The aim here is to find the pressure at which the elastic constant C12 of TaC (rock salt) equals 139.33 GPa to within 0.60 GPa. The calculations use PBEsol as implemented in VASP. Calculations are available only at 0, 2.5, 5 and 7.5 GPa.

The first run, at 0 GPa, gives 131.59 GPa. A value that is too low at the extreme setting of the range leaves only one direction open. The search continued with 5 GPa and obtained 139.07 GPa. With this result inside the tolerance, the search is complete.